## Screening films with (111) faces for a target surface energy

To find a surface energy of 1.47 J/m² within 0.05 J/m² among 11 films with (111) faces, candidates are calculated one at a time with PET-OMat-S in UPET.

Values of mean nearest-neighbour distance for all candidates, taken from earlier calculations, are as follows.

| candidate | crystal structure | film | mean nearest-neighbour distance (Å) |
|---|---|---|---|
| CuRu3(111) | Cu3Au type | 8.6 Å | 2.5663 |
| Fe3Ge(111) | Cu3Au type | 4.2 Å | 2.4717 |
| GaFe3(111) | Cu3Au type | 8.3 Å | 2.5260 |
| TaCo3(111) | Cu3Au type | 6.2 Å | 2.5354 |
| LaPd3(111) | Cu3Au type | 7.2 Å | 2.9111 |
| Pd(111) | fcc | 9.1 Å | 2.7787 |
| Mo(111) | bcc | 4.6 Å | 2.4567 |
| Fe3Pd(111) | Cu3Au type | 8.6 Å | 2.5572 |
| TiPt3(111) | Cu3Au type | 13.5 Å | 2.6950 |
| NiCu3(111) | Cu3Au type | 6.1 Å | 2.5071 |
| MnNi3(111) | Cu3Au type | 8.1 Å | 2.4868 |

The choice uses the trend found earlier for films with (111) faces: a larger mean nearest-neighbour distance mostly comes with a lower surface energy.

The search begins with TaCo3(111), with a surface energy of 2.44 J/m².

The value exceeds the target, so Pd(111), with a larger mean nearest-neighbour distance of 2.7787 Å, comes next and gives 1.27 J/m².

The straight line through the last two results reaches the target near a mean nearest-neighbour distance of 2.7371 Å. The nearest candidate left is TiPt3(111) (2.6950 Å), with 1.59 J/m².

The search ended with no match. The guiding rule and the results so far place the mean nearest-neighbour distance of the wanted crystal between 2.6950 Å and 2.7787 Å. No untried candidate lies in this interval. Closest result: TiPt3(111), with 1.59 J/m².